At what biaxial strain in the (001) plane does the volume per atom of Fe2Ni3Pt3 (P-4m2) reach 12.04 Å³, within 0.01 Å³? Calculations with EAM in LAMMPS 22 Jul 2025 answer this. Calculations can be run at -3, -2, -1 and 0 % and at no other settings.

At 0 %, the first result is 12.17 Å³. So far the result is too high. Since stretching a crystal usually gives it more volume, the search moves to -1 %. The value there is 12.11 Å³. A linear estimate from the last two runs puts the target near -2.2 %. The run is made at -2 %, the closest available setting. The result is 12.04 Å³. This is within the tolerance of the target. The search ends.

Each run from the text above appears in the following table. Rows follow the order of the runs.

| strain (%) | volume per atom (Å³) |
|---|---|
| 0 | 12.17 |
| -1 | 12.11 |
| -2 | 12.04 |